Biaxial strain in the (001) plane required for a target minimum direct gap in Cu2SiS3 (Cmc2_1)

At which biaxial strain in the (001) plane does the minimum direct gap of Cu2SiS3 (Cmc2_1) come to 1.695 eV, to within 0.010 eV? Calculations with r2SCAN in the unnamed plane-wave code are used to find out. Calculations are available only at the following settings: -3, -2, -1 and 0 %.

At 0 %, the calculated value is 1.758 eV. The first run used a setting at one end of the range, and its result was too high. Only settings on one side of it remain, so -1 % is run next. It gives 1.692 eV. This meets the target of 1.695 eV within the tolerance, and the search stops here.